Searching among films with (001) faces that contain silicon for a crystal with a chosen work function

Among 10 films with (001) faces that contain silicon, the aim is to find a crystal with a work function of 4.768 eV, within 0.050 eV. Each candidate is calculated in turn, using r2SCAN in the unnamed code. The following table gives the mean nearest-neighbour distance of the candidates, taken from calculations made earlier.

```
candidate	crystal structure	film	mean nearest-neighbour distance (Å)
Ni3PdSi4(001)	–	11 Å, Pd at the surface	2.277
Ni4SiGe3(001)	–	12 Å, Si at the surface	2.304
ZrSi(001)	Pnma	10.6 Å	2.575
Co2PtSi6(001)	Immm	5.8 Å	2.273
SrSi2(001)	P4_332	8.1 Å	2.596
TiMo2Si6(001)	C222	13.0 Å	2.499
Si2C(001)	Fd-3m	4.0 Å	1.973
LaRhSi(001)	P2_13	12.7 Å	2.528
Ni4PdSi5(001)	–	14 Å, Pd at the surface	2.276
Pd4Si3Ge(001)	–	12 Å, Ge at the surface	2.425
```

Earlier results for films with (001) faces that contain silicon indicate that a larger mean nearest-neighbour distance mostly goes with a smaller work function, and the workflow uses this to choose among the candidates.

1. The search starts with Ni3PdSi4(001), and the calculation gives 4.581 eV.
2. The result falls short of the target, so the search moves to Co2PtSi6(001), whose mean nearest-neighbour distance of 2.273 Å is smaller. It gives 4.942 eV.
3. With the last result too high, Ni4PdSi5(001) is chosen next for its larger mean nearest-neighbour distance of 2.276 Å. Its calculation gives 4.666 eV.

No crystal found in the search reaches 4.768 eV, and the workflow therefore closes after three runs. Following the rule used to choose candidates, and in light of the values already computed, the mean nearest-neighbour distance of the wanted crystal is expected to lie between 2.273 Å and 2.276 Å. None of the untried candidates does, so the search ends with Ni4PdSi5(001)'s 4.666 eV as the closest result.